For Si2Ge3Sn (Cc), the biaxial strain in the (001) plane is varied until the density lies within 0.01 g/cm³ of 4.54 g/cm³. The density at each setting is calculated with GFN1-xTB in tblite. Runs are available only at -1.5, -0.75, 0, +0.75 and +1.5 %.

Run 1 at 0 %: 4.45 g/cm³.

The current value is too low, and stretching a crystal usually lowers its density. This points to -0.75 % as the next setting. It gives 4.50 g/cm³.

From the last two runs, a straight line places the target at roughly -1.35 %, so the nearest available setting, -1.5 %, is run next and gives 4.54 g/cm³.

The search ends at -1.5 %, where the value of 4.54 g/cm³ is within tolerance.